Finding the thickness of a film with (11-20) faces that gives GaP (wurtzite) its desired mean nearest-neighbour distance

Calculations with PBEsol, performed in VASP, are used to locate the thickness of a film with (11-20) faces at which GaP (wurtzite) has a mean nearest-neighbour distance of 2.335 Å, within 0.003 Å. Within this study, a crystal can be computed at 3.8, 7.7, 11.5 and 15.3 Å only.

The first run, at 11.5 Å, gives 2.326 Å. Because the value is below the target and its trend is not yet known, the next run is placed at 3.8 Å. It gives 2.281 Å.

That moved away from the target. The search therefore turns to the opposite side, at 15.3 Å, which yields 2.333 Å. The value is acceptably close to 2.335 Å, and no further runs are required.